The exercise asked at which share of Si replaced by P the lattice parameter a of Si3Sn (P2/m) reached 5.7027 Å, within 0.0100 Å. Calculations with PBEsol in VASP were used to answer it. Runs could be carried out only at 0, 4.17, 8.33 and 16.67 %, so the search was restricted to these settings.

The search started with a run at 8.33 %, which gave 5.5819 Å.

As the first value was too low and its trend unknown, a second run was made at 16.67 %, which gave 5.4574 Å.

Drawing a straight line through the last two results, we estimated the target at about 0.2 %. We ran at 0 %, the nearest available setting, and obtained 5.7011 Å.

With the result inside the tolerance around the target of 5.7027 Å, the search finished after three runs.

Each of the runs above appears in the table below, listed in the order of calculation.

\begin{tabular}{lr}
\hline
share replaced (\%) & a (Å) \\
\hline
8.33 & 5.5819 \\
16.67 & 5.4574 \\
0 & 5.7011 \\
\hline
\end{tabular}